### Candidates among crystals that contain silicon with a prescribed band gap

Among 11 crystals that contain silicon, a crystal with a band gap of 7.4 eV, within 0.2 eV, is sought. Calculations with r2SCAN0 in VASP are carried out for one candidate after another. The structures used here were obtained beforehand by relaxation with PBEsol.

The candidates are listed below together with their known mean atomic mass.

```
candidate         mean atomic mass (u)
ZrSiC2 (R3m)                        36
TiSi2GeN4O2 (P1)                    26
Si9Ge (Imm2)                        33
Si7Ge (P-43m)                       34
SiGeN2O (Cc)                        29
SiO2 (P4_2/mnm)                     20
TiSi2O6 (C2)                        22
SiGeO4 (I4_1md)                     27
Ge2SiN4 (Imma)                      33
HfSiO4 (P2)                         45
Cs2SiSe4 (C2/m)                     87
```

A trend known from earlier results for crystals that contain silicon was used: a higher mean atomic mass mostly goes with a smaller band gap. The first candidate is SiO2, and its band gap comes out as 8.9 eV. Since the value is too high, a candidate with a higher mean atomic mass is chosen. Ge2SiN4 (33 u) gives 4.7 eV. A straight line through the last two results puts the target at a mean atomic mass of about 25 u. Of the remaining candidates, TiSi2GeN4O2 comes closest (26 u), and it gives 5.3 eV. With the result too low, TiSi2O6 is taken next, as its mean atomic mass of 22 u is lower. It gives 7.3 eV. The target 7.4 eV is thereby met, so this crystal was taken as the one looked for.